Which of 10 crystals of space group Cmcm has a mean nearest-neighbour distance of 2.24 Å, within 0.06 Å? We calculate the mean nearest-neighbour distance for one candidate at a time with MACE-MPA-0 in MACE. Each candidate comes with a known mean atomic mass, as listed below.

```
candidate,mean atomic mass (u)
MoB,53.38
LiTaO3,47.18
FePO4,25.14
LaMnSi2,62.50
CaSb2,94.53
LaNiSi2,63.44
ZrCu,77.39
Li2SeO4,22.41
CsBaI3,130.19
CrHO2,21.25
```

To choose the next candidate, we rely on a trend seen in earlier results for crystals of space group Cmcm: a higher mean atomic mass mostly comes with a larger mean nearest-neighbour distance.

1. We start with Li2SeO4, which gives 1.78 Å.
2. The value is too low. LiTaO3 has a higher mean atomic mass, namely 47.18 u, so it comes next, giving 1.93 Å.
3. A linear estimate from the last two results places the target near a mean atomic mass of 98.37 u. The closest remaining candidate is CaSb2, at 94.53 u, which gives 3.15 Å.
4. A straight line through the last two results puts the target at a mean atomic mass of about 59.21 u. Of the candidates left, LaMnSi2 comes nearest (62.50 u), and it gives 2.58 Å.
5. The straight line through the last two results meets the target at a mean atomic mass of about 43.39 u, so MoB, with 53.38 u, comes next. It gives 2.09 Å.

No untried candidate has a mean atomic mass between 53.38 u and 62.50 u, which is where the results so far and the search rule place the wanted crystal. The search therefore closes here, after five runs, with MoB's 2.09 Å as the closest result.